The transverse strain of Ta2Nb4C3 (P-3m1) as a function of strain along [1-100] under uniaxial stress

At which strain along [1-100] under uniaxial stress does the transverse strain of Ta2Nb4C3 (P-3m1) reach -0.41 %, within 0.04 %? We answered this with calculations using SevenNet-l3i5 in SevenNet 0.13.0. Calculations are available only at -1.5, -0.75, +0.75 and +1.5 %, so the answer is limited to these settings.

At -1.5 %, the starting point, the result is 0.43 %. So far the result is too high. Because a crystal that is stretched in one direction usually shrinks across it, the search continued with -0.75 % and obtained 0.21 %.

By a linear estimate from the last two results the target lies near +1.36 %, so the next run was at +1.5 %, the closest available, giving -0.40 %. That is close enough to the target, -0.41 %, and the search stops here after three runs.